Locating the strain along [0001] under uniaxial stress at which BeO (wurtzite) reaches a set mean nearest-neighbour distance

Find the strain along [0001] under uniaxial stress for which the mean nearest-neighbour distance of BeO (wurtzite) is 1.638 Å, to within 0.001 Å. The mean nearest-neighbour distance comes from PBEsol calculations in VASP 6.6.1. The available settings are -3, -1.5, 0, +1.5 and +3 %. There are no runs at any other setting.

The first run is at 0 % and gives 1.646 Å. Current value: too high. The physics says that stretching a crystal usually moves its atoms apart, so the next setting is -1.5 %, and it yields 1.638 Å. That meets the target of 1.638 Å within the tolerance, which ends the search.